This entry seeks the biaxial strain in the (10-10) plane at which CdPbTeSe (R3m) has a volume per atom of 28.88 Å³. A deviation of 0.06 Å³ is accepted. The runs use PBE in VASP. Only the settings -2.4, -1.2, 0, +1.2 and +2.4 % are available for runs.

The search starts at 0 %. The value there is 29.26 Å³.

The result up to now is too high. The relevant fact is that stretching a crystal usually gives it more volume. This points toward −1.2 %. At −1.2 % the value is 28.92 Å³.

The result matches the target of 28.88 Å³ within the tolerance. The search stops after two runs.